For Al6Se5S (single layer), the biaxial strain in its plane is sought at which the mean nearest-neighbour distance comes to 2.4156 Å, within 0.0009 Å. Each run is a calculation with PET-OMAD-S in UPET. The set of settings at which calculations were possible is limited to 0, +0.5, +1 and +2 %.

At 0 %, the initial run yields 2.4062 Å.

The search has so far produced a value that is too low. As stretching a crystal usually moves its atoms apart, the next run is made at +1 %, which returns 2.4156 Å.

The calculation at +1 %, giving 2.4156 Å, meets the target, and no further runs are required.